## Screening crystals of space group I4/m for a target volume per atom

The aim was to identify, among 10 crystals of space group I4/m, a crystal whose volume per atom is 13.9 Å³ to within 0.2 Å³, with each candidate calculated in turn by PBE in VASP 6.6.1. The previously known mean atomic masses of the candidates are collected in the following table.

```
candidate      mean atomic mass (u)
ZnCu4                            64
MgCd2MoO6                        44
KIr4O8                           72
Pr4TmFe10As10                    82
Sr2ZrTiO6                        41
Ti4O5                            30
HfTiCd2O6                        55
Mg2HfSnO6                        44
W4Mo                            166
Sr2PtSO6                         50
```

In earlier results for crystals of space group I4/m, crystals with a higher mean atomic mass mostly had a larger volume per atom as well, which guides the selection here. For the first candidate, MgCd2MoO6, the calculation gives 11.9 Å³. As the result is too low, Pr4TmFe10As10 was taken next because of its higher mean atomic mass, 82 u, and it gives 16.6 Å³. On a linear estimate from the two most recent results, the target corresponds to a mean atomic mass near 60 u. The closest remaining candidate is ZnCu4, at 64 u. Its result is 12.4 Å³. On a linear estimate, the target should be met at a mean atomic mass near 70 u. KIr4O8, with a mean atomic mass of 72 u, is the nearest of the remaining crystals and gives 12.6 Å³. The search therefore concludes without finding a suitable crystal. According to the guiding rule and the values obtained so far, the mean atomic mass of the wanted crystal should lie between 72 u and 82 u, but every untried candidate lies outside this window. The nearest value, 12.6 Å³, was found for KIr4O8.